Among 8 crystals that contain arsenic, which one comes to a transverse speed of sound of 3.19 km/s, within 0.06 km/s? To find out, MACE-MPA-0+D3(BJ) calculations are run in MACE, one crystal at a time. For each candidate, the volume per atom is already available from earlier work. The table lists them.

```
candidate	structure	volume per atom (Å³)
In4AsP3	Amm2	26.56
InAs	wurtzite	28.76
BaSrAs4O12	P2/m	13.27
GaIn3As3P	Amm2	26.55
Be2SiGeAs2P2	P1	17.78
SbAsTe2Se	R3m	27.83
NbAs	I4_1md	16.93
In5AsP4	I-4m2	26.46
```

For crystals that contain arsenic, earlier results suggest that volume per atom and transverse speed of sound move in opposite directions: a larger volume per atom usually means a lower transverse speed of sound. This is how the candidates are chosen. Candidate 1 is InAs. The calculation gives 2.01 km/s. Below the target. Next is Be2SiGeAs2P2, with a volume per atom of 17.78 Å³, which is smaller. The calculation gives 3.57 km/s. Above the target. Next is In5AsP4, with a volume per atom of 26.46 Å³, which is larger. The calculation gives 2.34 km/s. The runs are finished, with no crystal reaching the target. The search rule and the results collected so far suggest a volume per atom between 17.78 Å³ and 26.46 Å³. Among the candidates not yet tried, none falls between these two values. The best result came from Be2SiGeAs2P2, at 3.57 km/s.